## Searching crystals of space group Cm for a wanted band gap

Question: which of these 11 crystals of space group Cm reaches a band gap of 1.71 eV, within 0.10 eV? We answer it with PBEsol in VASP, one candidate per run. For each candidate, the mean nearest-neighbour distance is known from earlier work. Here are the values.

| candidate | mean nearest-neighbour distance (Å) |
|---|---|
| HfTi2VO8 | 1.857 |
| AlGa2BSb4 | 2.468 |
| Si4Ge3C | 2.155 |
| Zn3Al3AsP2S3 | 2.327 |
| PdPtSiGe | 2.464 |
| Sc2GaInS6 | 2.394 |
| LiMnTeSe | 2.506 |
| YAl3N4 | 1.931 |
| YScGa4N6 | 1.981 |
| Zn4HgSe2S3 | 2.371 |
| AlGaIn2SbAs3 | 2.547 |

Among crystals of space group Cm, the band gap is mostly smaller where the mean nearest-neighbour distance is larger. This is known from earlier results. We choose candidates with it in mind.

1. We start with Sc2GaInS6. Its band gap comes out as 1.40 eV.
2. The result is too low. Next comes a crystal with a smaller mean nearest-neighbour distance. We take Zn3Al3AsP2S3 (2.327 Å) and get 1.70 eV.

The search ends here, after two runs. This is the crystal we looked for.